For WN (WC type), the biaxial strain in the (0001) plane is sought at which its mean nearest-neighbour distance comes to 2.210 Å, within 0.001 Å, by means of PBE calculations performed with VASP. Calculations are available only at 0, +1, +2 and +3 %, so the answer can be given only in terms of these settings.

At 0 %, the initial run produces 2.205 Å. It is established that stretching a crystal usually moves its atoms apart. As the value found up to this point is too low, the search continued at +2 %, where the calculation gave 2.216 Å. Drawing a straight line through the two most recent runs places the target at roughly +0.9 %, so the next run is made at the nearest available setting, +1 %, and gives 2.210 Å. The result is thus within the tolerance, which concludes the search after three runs.

For reference, the table that follows lists every run discussed so far, arranged in the sequence in which it was performed.

| strain (%) | mean nearest-neighbour distance (Å) |
|---|---|
| 0 | 2.205 |
| 2 | 2.216 |
| 1 | 2.210 |